For Zn5Cd3 (Pmm2), the mean nearest-neighbour distance depends on the pressure. The search seeks a mean nearest-neighbour distance of 2.677 Å, within 0.004 Å. The calculations use GPAW with PBEsol. The possible settings are 0, 3, 6, 9 and 12 GPa. Values between them were not calculated.

At 0 GPa, the first result is 2.764 Å. The last result was too high. In general, pressure usually brings the atoms closer together. This led to 3 GPa as the next setting, with a result of 2.744 Å. A straight line through the last two runs reaches the target at about 13.1 GPa. The nearest available setting is 12 GPa. It gives 2.675 Å. This is within the tolerance, and the search ended.